A step-by-step search among crystals that contain lead for a target minimum direct gap

We have 11 crystals that contain lead. We want one with a minimum direct gap of 1.5 eV, give or take 0.1 eV. Each candidate is calculated separately with LDA in CP2K 2026.2. All structures had been relaxed in advance. That relaxation used PBE, a different method.

The table below lists the mean atomic mass of every candidate. These values are already known.

| candidate | structure | mean atomic mass (u) |
|---|---|---|
| TiSnPb2O6 | Pmm2 | 67.7 |
| ZrTiPb2O6 | Amm2 | 64.9 |
| ZrTiPb2O6 | I4mm | 64.9 |
| Cd3PbTe2Se2 | Pm | 119.7 |
| ScPb2AsO6 | Fm-3m | 63.0 |
| ZrTi2Pb3O9 | P4mm | 63.5 |
| Pb4TeSe2S | R3m | 143.3 |
| PbTiO3 | I4/m | 60.6 |
| PbS | P6_3mc | 119.6 |
| ZnPb2Te2S | P3m1 | 127.8 |
| Cs2SnPbICl5 | Pmmm | 89.6 |

We can use earlier results for crystals that contain lead. In these, a higher mean atomic mass usually comes with a smaller minimum direct gap. So the mean atomic mass helps us choose.

1. First we calculate ZnPb2Te2S. The result is 0.8 eV.
2. The value lies below the target. The next candidate should have a lower mean atomic mass. PbS has 119.6 u, and it gives 1.0 eV.
3. By a straight line through the last two points, the target lies near 99.1 u in mean atomic mass. Cs2SnPbICl5 (89.6 u) is nearest and gives 1.0 eV.
4. This falls short of the target. Next we look for a lower mean atomic mass. We take TiSnPb2O6, whose mean atomic mass is 67.7 u. It yields 1.7 eV.

This search ends without finding the wanted crystal. The results so far narrow the mean atomic mass down to a range. The search rule narrows it in the same way. That range runs from 67.7 u to 89.6 u. No untried candidate has a mean atomic mass inside it. The closest we came was TiSnPb2O6, at 1.7 eV.